For HfTiO4 (I-4m2), we want a maximum zone-centre phonon frequency without LO shift of 709.82 cm⁻¹ (within 2.00 cm⁻¹) and ask which pressure gives it. Calculations with PBEsol in VASP 6.6.1 were used to find out. Our choice was restricted to the settings we could actually run, which were 0, 2.5, 5 and 10 GPa.

We started at 0 GPa and got 683.57 cm⁻¹. The value from the first run, at the extreme setting, was too low. With only one direction left to go, we moved on to 2.5 GPa. This run gave 696.87 cm⁻¹. From a straight line through the last two runs we expect the target at about 4.9 GPa. The nearest setting is 5 GPa, giving 709.22 cm⁻¹. We stopped here, since this result is within the tolerance. In total the search took three runs.

Below is a table of all the runs mentioned above, kept in the order in which they were run.

<table>
<tr><th>pressure (GPa)</th><th>max. phonon at Γ, no LO shift (cm⁻¹)</th></tr>
<tr><td>0</td><td>683.57</td></tr>
<tr><td>2.5</td><td>696.87</td></tr>
<tr><td>5</td><td>709.22</td></tr>
</table>